The aim here is to find the biaxial strain in the (0001) plane at which AuPt (WC type) has a density of 20.21 g/cm³, give or take 0.02 g/cm³, using calculations with PBEsol in VASP 6.6.1. Any answer has to come from a short list, since runs are available at 0, +0.75, +1.5 and +2.25 % and nowhere in between.

Starting at +1.5 %, we obtain 20.06 g/cm³. So far the value is too low. Since stretching a crystal usually lowers its density, the next setting to try is 0 %, which gives 20.36 g/cm³. Drawing a straight line through the two most recent results puts the target near +0.75 %. We run at +0.75 %, the closest setting on offer, and get 20.21 g/cm³. That lies within the tolerance, and no further runs are needed.